## Searching crystals of space group P2_13 for a chosen volume per atom

Task: among 11 crystals of space group P2_13, find one whose volume per atom is 23.08 Å³, within 0.40 Å³. The volume per atom comes from PET-MAD-S 1.6 calculations in UPET, done one at a time. For each candidate, the mean atomic mass is already available:

| candidate | mean atomic mass (u) |
|---|---|
| PdSbTe | 118.59 |
| PdAsSe | 86.77 |
| OsPb | 198.71 |
| PtSi | 111.58 |
| CaPt | 117.58 |
| CoGe | 65.78 |
| PdBiTe | 147.67 |
| OsGe | 131.43 |
| MoSn | 107.33 |
| PdSi | 67.25 |
| PtGe | 133.86 |

In crystals of space group P2_13, as earlier results show, the volume per atom mostly rises with the mean atomic mass: a higher mean atomic mass goes with a larger volume per atom. This guides the search.

1. The first candidate is PdSi. Its volume per atom comes out as 14.15 Å³.
2. The result is below the target. A crystal with a higher mean atomic mass is next, PdBiTe at 147.67 u, and it gives 25.42 Å³.
3. A straight line through the last two results reaches the target at a mean atomic mass near 130.97 u. Next is OsGe, closest at 131.43 u, which gives 14.82 Å³.
4. By a linear estimate from the last two results, the target lies near a mean atomic mass of 144.08 u. The closest candidate left is PtGe (133.86 u). It gives 16.49 Å³.

The search ends without a match. Based on the results so far and the rule that guided the search, the wanted crystal should have a mean atomic mass between 133.86 u and 147.67 u. None of the untried candidates falls in that range. The closest result was that of PdBiTe, at 25.42 Å³.